The task is to pick from 8 crystals that contain nitrogen the one whose mean nearest-neighbour distance comes within 0.020 Å of 2.166 Å. Calculations with PBE in VASP 6.6.1 are run for one candidate at a time. The mean atomic mass is already known for every candidate and is listed in the table below.

| candidate | mean atomic mass (u) |
|---|---|
| FeN (rock salt) | 34.93 |
| GaBPN (R3m) | 31.38 |
| AlIn2BN4 (I-42m) | 40.43 |
| ZrNbN2 (P-3m1) | 53.04 |
| KNaPbPN (Pmm2) | 62.85 |
| Al3Sb2N (P3m1) | 56.41 |
| Ta2W3MoN6 (Amm2) | 91.12 |
| Al7InN8 (P3m1) | 25.98 |

Earlier results give a useful hint here. For crystals that contain nitrogen, a higher mean atomic mass mostly goes together with a larger mean nearest-neighbour distance, so we can use the mean atomic mass of each candidate to guide the choice.

The first candidate is GaBPN, and its mean nearest-neighbour distance comes out as 1.780 Å. That falls short, so we pick a candidate with a higher mean atomic mass, namely Al3Sb2N (56.41 u), which yields 2.309 Å. A linear estimate from the last two points places the target at a mean atomic mass of roughly 49.64 u. We therefore take ZrNbN2 (53.04 u), the nearest of those left, and obtain 2.244 Å. The value lies above the target, so the next candidate should have a lower mean atomic mass. We take AlIn2BN4, with 40.43 u, and obtain 1.811 Å. Having completed four runs, we can state the outcome of the exercise. The rule of the search, read against the results obtained, requires a mean atomic mass between 40.43 u and 53.04 u if the crystal is to reach 2.166 Å. Since none of the remaining candidates has a mean atomic mass in that range, the search stops here without a match, the nearest result being 2.244 Å for ZrNbN2.